Minimum direct gap of MgSe (rock salt) as a function of biaxial strain in the plane normal to [001]

We determine, with PBE calculations in the unnamed plane-wave code, the biaxial strain in the plane normal to [001] that brings the minimum direct gap of MgSe (rock salt) to 2.19 eV within 0.02 eV. The available settings are limited to -3, -2.5, -2, -1, 0, +0.5, +1.5, +2, +2.5 and +3 %.

At -1 %, the first run yields 2.44 eV. The value is above the target. Since a single run gives no direction, a second run follows at +2.5 %, with 2.12 eV. Drawing a straight line through the last two results gives about +1.73 % for the target. We use +1.5 %, the nearest available setting, and obtain 2.23 eV. A linear estimate from the last two runs places the target near +1.86 %. The closest setting that can be run is +2 %, and it gives 2.18 eV. The result lies within the tolerance, so the search stops here.

All runs from this section are summarized below in chronological order.

| strain (%) | minimum direct gap (eV) |
|---|---|
| -1 | 2.44 |
| 2.5 | 2.12 |
| 1.5 | 2.23 |
| 2 | 2.18 |